## Selecting a crystal with a target effective hole mass from crystals that contain phosphorus

Calculations with r2SCAN in VASP 6.6.1 are used to search 10 crystals that contain phosphorus for one whose effective hole mass comes to 0.29 mₑ, allowing a deviation of 0.01 mₑ, with one candidate calculated at a time. Before these calculations were carried out, the crystal structures had been relaxed with a different method, PBEsol.

For each of the candidates, the minimum direct gap is known from previous calculations, as summarised in the table that follows.

| candidate | minimum direct gap (eV) |
|---|---|
| Ga5AsP4 (R3m) | 1.70 |
| LuPO4 (I4_1/amd) | 6.81 |
| Al3P2N (P3m1) | 0.50 |
| Al3InAs2P2 (R3m) | 2.28 |
| InBSbP (P3m1) | 0.73 |
| Al3Ga4As6P (I-4m2) | 1.52 |
| AlGa4In2P7 (Imm2) | 1.64 |
| In2BP3 (I-4m2) | 0.54 |
| AlInP2 (R3m) | 2.16 |
| Al3SbAsP (Imm2) | 1.54 |

For crystals that contain phosphorus, earlier results indicate that a larger minimum direct gap mostly comes with a larger effective hole mass. This relation is used to direct the search. Starting with InBSbP, the calculation gives an effective hole mass of 0.19 mₑ. Because the value is below the target, Al3Ga4As6P is tried next, since its minimum direct gap of 1.52 eV is larger. It returns 0.22 mₑ. Since this is too low, a crystal with a larger minimum direct gap is taken next: AlGa4In2P7, with a minimum direct gap of 1.64 eV, which gives 0.28 mₑ. The search therefore ends with this crystal, which matches the target of 0.29 mₑ after three runs.